## Searching crystals that contain gallium for a given band gap

Target: a band gap of 0.5 eV, within 0.1 eV. Candidates: 15 crystals that contain gallium. Method: PBE in GPAW 26.7.0, one calculation at a time. Structures: relaxed first with PBEsol, a separate method.

Candidates and their known mean atomic mass:

| candidate | structure | mean atomic mass (u) |
|---|---|---|
| Sc2AlGaO6 | P-6m2 | 28 |
| GaCuSe2 | I-42d | 73 |
| Zr6Ga2Co | P-62m | 83 |
| Ga2Tl2Bi3Sb | Pm | 162 |
| NbGaO4 | Cmmm | 38 |
| Ga6SbAs5 | Cm | 76 |
| GaAsO4 | P3_121 | 35 |
| Ga4AsPN2 | Pm | 52 |
| AlGa2AsP2 | Imm2 | 51 |
| Al2GaInP4 | Pm | 45 |
| GaHO2 | Pnma | 26 |
| Sc2AlGaSe6 | R3 | 66 |
| Sc2Ga3In3O12 | R3 | 42 |
| ScGaN2 | P3m1 | 36 |
| ScGa3O6 | P-3m1 | 35 |

For crystals that contain gallium, a higher mean atomic mass mostly goes with a smaller band gap. We use this to pick the next candidate.

1. For Ga6SbAs5, the first candidate, the calculation gives 0.0 eV.
2. The last result is too low. So a crystal with a lower mean atomic mass is next: Sc2AlGaSe6, with 66 u. It gives 0.5 eV.

The result is within the tolerance. The search ends with this crystal.